Goal: pick, from 12 bismuth-doped crystals, a crystal with a change in volume per atom of 1.67 % within 0.10 %. The change in volume per atom comes from PET-OMat-S runs in UPET, one candidate at a time.

We already know the distance to the site's neighbours of each candidate from earlier calculations, listed here.

| candidate | crystal structure | defect | mean distance to neighbours (Å) |
|---|---|---|---|
| SiGe2Sn3N8 | Pm | Bi-doped, cell of 42 atoms | 2.22 |
| LiTi2O4 | Imm2 | Bi-doped, cell of 35 atoms | 2.30 |
| PbSe | rock salt | Bi-doped, cell of 32 atoms | 3.03 |
| MgZn2Cd3Te6 | P3m1 | Bi-doped, cell of 36 atoms | 2.82 |
| Al3Ga4As7 | R3m | Bi-doped, cell of 42 atoms | 2.69 |
| Cu2Sb | P4/nmm | Bi-doped, cell of 24 atoms | 2.85 |
| Pb6Te5Se | P-3m1 | Bi-doped, cell of 36 atoms | 3.12 |
| Sn3Pb3Se5S | P3m1 | Bi-doped, cell of 48 atoms | 2.96 |
| MgSe | rock salt | Bi-doped, cell of 54 atoms | 2.85 |
| ZrO2 | rutile | Bi-doped, cell of 24 atoms | 2.25 |
| ZrHfSi2O8 | I-4m2 | Bi-doped, cell of 36 atoms | 2.08 |
| GeSn2Te2Se | P3m1 | Bi-doped, cell of 24 atoms | 2.88 |

Within bismuth-doped crystals, a larger distance to the site's neighbours mostly means a smaller change in volume per atom, as earlier results show. This trend steers the selection.

The first candidate is Bi-doped ZrO2, with a change in volume per atom of 2.64 %. Above target. Next comes Bi-doped LiTi2O4, with a larger distance to the site's neighbours (2.30 Å), and the result is 7.28 %. The result for Bi-doped LiTi2O4 moves away from the target, against the rule of thumb, so distance to the site's neighbours is not the only factor. The search continues. To bring the value down, we pick a crystal with a larger distance to the site's neighbours, Bi-doped Pb6Te5Se at 3.12 Å. It gives 0.26 %. The linear estimate from the last two results points to a distance to the site's neighbours near 2.96 Å. We take Bi-doped Sn3Pb3Se5S (2.96 Å), the nearest of those left, and get 0.46 %. Below target. Next comes Bi-doped Al3Ga4As7, with a smaller distance to the site's neighbours (2.69 Å), and the result is 1.65 %. That value meets the target, which identifies this crystal and ends the search.